**Which of the crystals of four elements has the wanted formation energy?**

I searched 13 crystals of four elements for one with a formation energy of -2.75 eV/atom, allowing 0.09 eV/atom either way. The formation energy of each candidate came from a separate SevenNet-0+D3(BJ) calculation in SevenNet.

The table below lists the mean nearest-neighbour distance for each candidate, as known from earlier calculations.

| candidate | structure | mean nearest-neighbour distance (Å) |
|---|---|---|
| La2YAlO6 | R-3 | 2.06 |
| YScAl2O6 | P-3m1 | 1.92 |
| Bi3SbTe4Se2 | Cm | 2.99 |
| La2YCu3O6 | C2/m | 1.96 |
| NaHf2BiO6 | P4/mmm | 2.20 |
| Sc2Cd3SnO8 | Cm | 2.09 |
| ZrHf2SnS8 | I-42m | 2.52 |
| Sc2AlInN4 | I-4m2 | 2.13 |
| TiSiN2O | Cm | 1.73 |
| Zr2TiVS8 | P-3m1 | 2.48 |
| Cs2Cu2Br3Cl3 | Cm | 2.68 |
| K2TaNbO6 | P4mm | 2.13 |
| NaLaTi2O6 | Amm2 | 2.08 |

A helpful pattern from earlier work on crystals of four elements is that those with a larger mean nearest-neighbour distance mostly have a higher formation energy. We can use that to decide which candidate to try.

I started with NaLaTi2O6, which gives -3.15 eV/atom. The value is too low. Going to a larger mean nearest-neighbour distance leads to NaHf2BiO6 at 2.20 Å, which gives -2.69 eV/atom. That is close enough to -2.75 eV/atom, so the search stops with this crystal.